Target: density of CrWB8 (C2/m) equal to 6.391 g/cm³, tolerance 0.020 g/cm³. Variable: biaxial strain in the (001) plane. Method: MACE-MPA-0. Program: MACE 0.3.16. Runs are available only at the following settings: 0, +1.2, +2.4 and +3.6 %.

The initial calculation at +1.2 % yields 6.508 g/cm³.

Because stretching a crystal usually lowers its density, and the value obtained so far is too high, the search moves to +3.6 %. This run gives 6.286 g/cm³.

Assuming a linear dependence between the last two runs gives +2.5 %. The closest setting available, +2.4 %, yields 6.396 g/cm³.

At +2.4 %, with 6.396 g/cm³, the condition is fulfilled, and the search ends after three runs.